**Adjustment of biaxial strain in the (0001) plane to reach a target strain normal to the plane in Ga4TeSeS2 (P3m1)**

For Ga4TeSeS2 (P3m1), the biaxial strain in the (0001) plane is sought at which the strain normal to the plane equals -0.51 % within a tolerance of 0.10 %. The strain normal to the plane is calculated with LDA using SIESTA 5.4.2. Calculations are available only at -1.6, -0.8, +0.8 and +1.6 %.

Starting at +1.6 %, the calculation gives -1.04 %. Because a crystal that is stretched in a plane usually gets thinner across it, a value that is too low points to +0.8 % as the next setting. This run gives -0.50 %. The value is thus close enough to the target of -0.51 %, and the search concludes. By interpolation between the runs, the exact target of -0.51 % would correspond to about +0.815 %.